Looking for a target change in volume per atom among point defects in crystals that contain selenium

The question here is which of 8 point defects in crystals that contain selenium has a change in volume per atom of -5.37 %, within 0.10 %. We calculate the change in volume per atom for one candidate at a time with optB86b-vdW in VASP.

The table below lists the distance to the site's neighbours for each candidate, as found in earlier calculations.

| candidate | crystal structure | defect | mean distance to neighbours (Å) |
|---|---|---|---|
| PbSe | rock salt | Ru-doped, cell of 54 atoms | 2.60 |
| TaSe2 | P6_3/mmc | 25% V | 2.52 |
| Bi2TeSe2 | R-3m | 25% As | 2.84 |
| Hf2TeSe2S | P3m1 | Br-doped, +1.2% biaxial strain in the (0001) plane, cell of 24 atoms | 2.81 |
| BiSeI | Pnma | 25% As | 2.82 |
| WTeSe | P-6m2 | Mo-doped, cell of 24 atoms | 2.71 |
| TiSe | Pnma | 25% Sn | 3.01 |
| PdSe2 | Pa-3 | 25% Co | 2.41 |

The choice is guided by a trend seen in earlier results for point defects in crystals that contain selenium: the ones with a larger distance to the site's neighbours mostly have a larger change in volume per atom.

Starting with BiSeI with 25% As, we get -0.06 %. That is too high, so we pick a crystal with a smaller distance to the site's neighbours next: Ru-doped PbSe, whose distance to the site's neighbours is 2.60 Å. It gives -1.90 %. Too high, so the next candidate should have a smaller distance to the site's neighbours. We take TaSe2 with 25% V (2.52 Å) and get -2.20 %. The result is above the target, so we move to a smaller distance to the site's neighbours and try PdSe2 with 25% Co, at 2.41 Å. It gives -5.30 %. This one is close enough to -5.37 %: PdSe2 with 25% Co gives -5.30 %. That makes four runs altogether.